This search looks for the biaxial strain in the (010) plane that gives Ge11Sn5 (Pmm2) an in-plane stress of -1.39 GPa, within 0.20 GPa. All runs use GFN1-xTB in tblite. Runs can only be done at the following settings: -1.5, -0.75, +0.75 and +1.5 %.

The first run, at -0.75 %, gives -0.75 GPa. So far the result is too high. The physics helps here: more stretching needs more tensile stress. Following that, we go to -1.5 %, which gives -1.48 GPa. That lands within the tolerance, so we are done after two runs. Interpolated between the runs, exactly -1.39 GPa falls at about -1.408 %.